**Picking, from crystals that contain rhodium, a crystal with a chosen mean nearest-neighbour distance**

Using GPAW 26.7.0 and r2SCAN, the mean nearest-neighbour distance of 16 crystals that contain rhodium is calculated candidate by candidate until one reaches 2.35 Å within 0.03 Å. We start from the mean atomic mass, which is known for all candidates:

```
candidate           mean atomic mass (u)
TaRhO4 (I4_1md)                       58
RhGe (CsCl type)                      88
ScRh3B (Pm-3m)                        73
Al4CuRh (P4/mmm)                      46
CeRh3B (Pm-3m)                        92
InRh (CsCl type)                     109
AlGaRh2 (Heusler)                     76
RhTe (rock salt)                     115
SrRh2Ge2 (I4/mmm)                     88
In3Rh (Cu3Au type)                   112
LaRh2B2C (I4/mmm)                     63
NiPt2Rh (P3m1)                       138
RhTe (zinc blende)                   115
LaRhGe3 (I4mm)                        92
Al2RhRu (P4/mmm)                      64
CdRh2O4 (spinel)                      55
```

To guide the choice, we use a trend from earlier results for crystals that contain rhodium: those with a higher mean atomic mass mostly have a larger mean nearest-neighbour distance.

1. Starting with RhTe (rock salt), the calculation gives a mean nearest-neighbour distance of 2.73 Å.
2. To bring the value down, RhGe is calculated (mean atomic mass 88 u, lower): 2.65 Å.
3. To bring the result down, the search picks a crystal with a lower mean atomic mass: LaRh2B2C (63 u). It gives 1.95 Å.
4. From a linear estimate, the target corresponds to a mean atomic mass near 77 u. The closest remaining crystal is AlGaRh2, at 76 u, and its result is 2.60 Å.
5. The last two results, joined by a straight line, point to a mean atomic mass of about 71 u. Nearest among those left is ScRh3B (73 u), which yields 2.22 Å.

Here the search ends without a result. By the rule that guided it and the outcome of the five runs, the wanted mean atomic mass lies between 73 u and 76 u. Since none of the untried candidates falls in that interval, there is nothing left to compute. The closest value obtained was 2.22 Å, for ScRh3B.